For Al2SeS (R3m), which number of layers gives a band gap of 1.47 eV, within 0.04 eV? We answer this with calculations in CP2K, using PBE+D3. The calculations use structures that had previously been relaxed with PBE+D3(BJ). Runs are possible at 1, 2, 3 and 4 layers and at no other settings.

We begin at 2 layers, which gives 1.68 eV. The result exceeds the target, but it does not tell us which way to go. A second run at 1 layer gives 2.05 eV. The direction was wrong, so we try 4 layers, on the opposite side. The result is 1.33 eV. As the target lies between the results for 2 layers and 4 layers, a run at 3 layers, between them, comes next. It gives 1.47 eV. The result falls within the tolerance, so no further runs are needed. In all, four runs were made.